## Matching a target band gap within crystals of space group P4_2/mnm

Among 8 crystals of space group P4_2/mnm we look for a crystal whose band gap is 1.157 eV to within 0.080 eV. Each candidate is calculated separately with PBEsol, using FLEUR MaX-R8.1. The crystal structures were relaxed beforehand with HSE06. The following table gives the known mean atomic mass of every candidate.

| candidate | mean atomic mass (u) |
|---|---|
| BeS | 21 |
| MgSe | 52 |
| ScN | 29 |
| MgTe | 76 |
| AlN | 20 |
| CdS | 72 |
| BeO | 13 |
| GaN | 42 |

For crystals of space group P4_2/mnm, earlier results suggest that a higher mean atomic mass usually comes with a smaller band gap, so the choice follows that trend.

First, GaN is calculated, with a band gap of 1.897 eV.

The last value is too high. Choosing a higher mean atomic mass leads to MgSe, with a mean atomic mass of 52 u, which gives 2.503 eV.

The result for MgSe moved away from the target, contrary to the rule of thumb. The mean atomic mass is therefore not all that determines the result. The search continues. A candidate with a higher mean atomic mass should bring the value down. The next one is CdS, whose mean atomic mass is 72 u, and it gives 1.119 eV.

This crystal is the one sought, and the search ends.